### Target surface energy in films that contain calcium

We look for a surface energy of 1.161 J/m², within 0.040 J/m², among 13 films that contain calcium. Each candidate gets its own PBE calculation in GPAW 26.7.0. The table lists the mean nearest-neighbour distance of each candidate from earlier calculations.

| candidate | crystal structure | film | mean nearest-neighbour distance (Å) |
|---|---|---|---|
| CaCl2(110) | fluorite | 9.4 Å | 2.763 |
| CaTa2O6(100) | P4_2/mnm | 7.4 Å | 1.953 |
| CaBe2Ge2(100) | P4/nmm | 12.1 Å | 2.469 |
| Ca2TeSe(11-20) | R-3m | 6.5 Å | 2.999 |
| CaV2As2(11-20) | P-3m1 | 7.9 Å | 2.500 |
| CaCo2Ge2(101) | I4/mmm | 11.1 Å | 2.407 |
| CaGe2(11-20) | CdI2 type | 18.3 Å | 2.724 |
| CaAlSi(11-20) | P-6m2 | 12.6 Å | 2.698 |
| CaAl2SiPb(11-20) | P3m1 | 6.5 Å | 2.680 |
| CaCo2P2(100) | I4/mmm | 5.8 Å | 2.307 |
| SrCa2MgPb2(100) | Pmn2_1 | 5.1 Å | 3.032 |
| CaGa2(11-20) | P6/mmm | 6.5 Å | 2.790 |
| Cs2CaZnBr6(110) | Fm-3m | 15.7 Å | 2.839 |

For films that contain calcium, mean nearest-neighbour distance and surface energy mostly move in opposite directions in earlier results. A larger mean nearest-neighbour distance thus points to a lower surface energy. This rule is limited to films that contain calcium. The first candidate is SrCa2MgPb2(100). Its surface energy comes out at 0.460 J/m². Too low. Next comes CaV2As2(11-20), whose mean nearest-neighbour distance is smaller at 2.500 Å. Its result is 1.146 J/m². Its result lies within the tolerance of the target value, 1.161 J/m². This crystal is the one sought.